The aim was to find the pressure at which the minimum optical phonon frequency of CrBr2 (C2/m) reached 75 cm⁻¹, within 1 cm⁻¹. This was determined by calculations with rVV10 in the unnamed code. The calculations were restricted to 0, 1.5, 3 and 6 GPa, and no other settings were available.

A first calculation was carried out at 3 GPa and gave 81 cm⁻¹. Being too high, the result called for a second run, since one run alone did not indicate the direction. At 0 GPa, the value was 66 cm⁻¹. A linear estimate put the target at approximately 1.8 GPa. The closest setting that could be used was 1.5 GPa, where the result was 75 cm⁻¹. The value was within the tolerance, so the search concluded after three runs.